The question is at which biaxial strain in the (001) plane the density of Ga2In2SbAs3 (Pm) comes to 5.373 g/cm³ to within 0.010 g/cm³. It is answered by calculations with PBEsol in SIESTA. Only the settings 0, +1, +2 and +3 % are available for the calculations.

An initial run at 0 % returns 5.446 g/cm³. The current result is too high. It is known that stretching a crystal usually lowers its density, so the search moves to +2 %, where the value is 5.295 g/cm³. On a linear estimate the target lies at about +1.0 %. Of the settings available, +1 % is nearest. It gives 5.371 g/cm³. With this result inside the tolerance, the search is concluded.